To find a longitudinal speed of sound of 5.59 km/s, within 0.10 km/s, among 10 crystals of space group P3m1, I ran MACE-MPA-0 calculations in MACE for one candidate after another. Below, the candidates are listed with their mean atomic mass, known in advance.

| candidate | mean atomic mass (u) |
|---|---|
| Ge7Sn2C3 | 65 |
| GaB3As4 | 50 |
| MgHgO2 | 64 |
| ZnHgSe2 | 106 |
| AlCoNi | 48 |
| Cu2PtRh | 106 |
| TiNbN2 | 42 |
| Zn3Te2Se | 88 |
| HfTaNbC3 | 81 |
| InB5Sb4P2 | 60 |

Among crystals of space group P3m1, a higher mean atomic mass has generally gone together with a lower longitudinal speed of sound in earlier results. The selection here is guided accordingly.

1. The calculation for AlCoNi, the first candidate, gives 6.09 km/s.
2. The value is too high. Moving to a higher mean atomic mass, the next candidate was InB5Sb4P2, with 60 u, and it gave 5.58 km/s.

This crystal is accordingly the one that was being looked for, and no further candidates need to be examined.